The aim is a mean nearest-neighbour distance of 2.464 Å for Cd3Cu3P4 (P-42m), within 0.003 Å. The pressure required is searched for with PBE in GPAW. Calculations are available for 0, 2, 4, 6 and 8 GPa only.

The search is started at 8 GPa, which gives 2.396 Å. The result is too low, and pressure usually brings the atoms closer together. The next setting is therefore 6 GPa, for which 2.411 Å is obtained.

From the last two runs, a straight line suggests about -1.1 GPa. The closest setting available is 0 GPa, which yields 2.463 Å. This is within the tolerance, and the search is ended.